At which biaxial strain in the (10-10) plane does the minimum direct gap of Al4C3 (R-3m) come to 2.21 eV, within 0.01 eV? Calculations with SCAN in VASP 6.6.1 answer the question. We take the crystal structures from relaxations carried out with r2SCAN. For this question, the data set offers runs at -3, -2, -1 and 0 % and nowhere else.

A first run at 0 % returns 2.33 eV. A value that is too high at the outermost setting leaves only one direction open. The search therefore tries −2 % next and obtains 2.21 eV. That matches the target of 2.21 eV within the tolerance, and the search ends after two runs.